**Finding the share of Ti replaced by Sc that gives TiSi (Pnma) a chosen lattice parameter a**

For TiSi (Pnma), we search for the share of Ti replaced by Sc that brings the lattice parameter a to 6.557 Å, accepting any result within 0.009 Å. All runs use PBE in VASP. Runs are available at 0, 6.25, 12.5 and 25 % and at no other settings.

A first calculation at 6.25 % returns 6.578 Å.

The result is too high, but a single run says nothing about which way to go. A second run at 12.5 % gives 6.629 Å.

Because the last step moved the result away from the target, we go the other way, to 0 %. The result is 6.533 Å.

No setting reaches the target of 6.557 Å. It lies between the results for the neighbouring settings 0 % and 6.25 %, but neither is within the tolerance. The closest is 6.25 %, with 6.578 Å. A straight line between the two results would reach the target at about 3.3 %.